The question addressed here is what strain along [010] under uniaxial stress gives BaSiN2 (Cmce) a density of 5.38 g/cm³, to within 0.01 g/cm³. Each step is a calculation with PET-OMAD-S, carried out in UPET. The available settings are limited to -1, 0, +1 and +2 %.

At 0 %, the starting point, the result is 5.34 g/cm³. The current value is too low, and stretching a crystal usually lowers its density. The search therefore continued with −1 %, which produced 5.37 g/cm³. This meets the target within the tolerance, and the search finished after two runs.